Which of 14 crystals that contain bromine has a volume per atom of 17.08 Å³, within 0.70 Å³? To answer this, we calculated the volume per atom of the candidates one at a time, with SevenNet-0+D3(BJ) in SevenNet.

For each candidate we already had the mean atomic mass, as shown in the following table.

```
candidate     structure  mean atomic mass (u)
BiBr3            P2_1/c                   112
BeBr2              Ibam                    56
ZrPbBr6            P312                    97
Hg3PBrO4          P2_13                    86
LiAlBr4            Cmmm                    59
CdBr2              R-3m                    91
HfTiBr2N2        P2_1/m                    69
K2BrCl             C2/m                    48
Cs2Cu2Br3Cl3         Cm                    74
Cs2AgBiBr6       P4/mmm                   106
Bi2BrClO2        P2_1/m                    94
Sc2H3Br3            R32                    42
HfTiBrN2Cl           Pm                    62
Bi4BrCl3O4         Amm2                    91
```

Since earlier work on crystals that contain bromine found that a higher mean atomic mass usually accompanies a larger volume per atom, the candidates were chosen with this in mind.

For K2BrCl, the first candidate, the volume per atom turned out to be 32.86 Å³. Since the value lay above the target, the next candidate was Sc2H3Br3, which has a lower mean atomic mass of 42 u, and its calculation returned 16.47 Å³. With this result the sought crystal had been found, and no further candidates were examined.